The task is to find the share of P replaced by As at which Be2SiGeP4 (I-4) has a density of 4.5 g/cm³, to within 0.1 g/cm³. The calculations use PBEsol in GPAW 26.7.0. Our choice is restricted to 0, 25, 50, 75 and 100 %, because these are the only settings at which a run can be done.

We start at 0 % and obtain 3.0 g/cm³. The first run used a setting at one end of the range, and its value came out too low. That leaves only settings on one side, so the next run uses 25 %, which gives 3.4 g/cm³.

Fitting a straight line through the last two results gives about 94 %. The next run is at 100 %, as close as we can get, and it gives 4.5 g/cm³. This matches the target of 4.5 g/cm³ within the tolerance, so the search stops after three runs.